**Finding the biaxial strain in the (010) plane that gives HfSi2GeO8 (Pm) the wanted volume per atom**

Which biaxial strain in the (010) plane gives HfSi2GeO8 (Pm) a volume per atom of 9.171 Å³, within 0.030 Å³? Calculations with PBEsol in VASP 6.6.1 settle this. The workflow accepts only -1.5, 0, +1.5 and +3 % as settings, so the answer has to come from this list.

We start at +1.5 % and get 9.536 Å³. So far the result is too high. We know that stretching a crystal usually gives it more volume, so the next run uses −1.5 % and gives 9.153 Å³. The result falls within the tolerance, and we stop after two runs. Between the runs, an interpolation puts exactly 9.171 Å³ at about −1.36 %.